### Step by step: matching a target volume per atom among crystals of space group Cmcm

Our goal is a crystal with a volume per atom of 18.4 Å³, within 0.3 Å³, chosen from 10 crystals of space group Cmcm. The calculations use PBE+U in VASP, and we run them for one candidate at a time. Before we start, it helps to look at the known mean atomic mass of each candidate, listed below.

| candidate | mean atomic mass (u) |
|---|---|
| Al2CoF9 | 23.7 |
| EuHfTlF7 | 66.8 |
| CsCrCoF7 | 37.7 |
| Fe3BiO6 | 47.3 |
| MnCuPO4 | 30.5 |
| Na3Co2O4 | 27.9 |
| GdGa4Cu | 83.3 |
| Eu2Mn2Zn3Sb | 91.5 |
| La3FeSnO8 | 55.3 |
| Mg2CrNO6 | 21.1 |

Let us use what is already known about crystals of space group Cmcm. For these crystals, earlier results show that a higher mean atomic mass mostly comes with a larger volume per atom, and this helps us decide which candidate to try. We start with Fe3BiO6, whose volume per atom comes out as 13.9 Å³. Since the value is too low, a crystal with a higher mean atomic mass is chosen next. This is GdGa4Cu, with 83.3 u, and it gives 18.3 Å³. This lies close enough to 18.4 Å³, so the search ends with this crystal after two runs.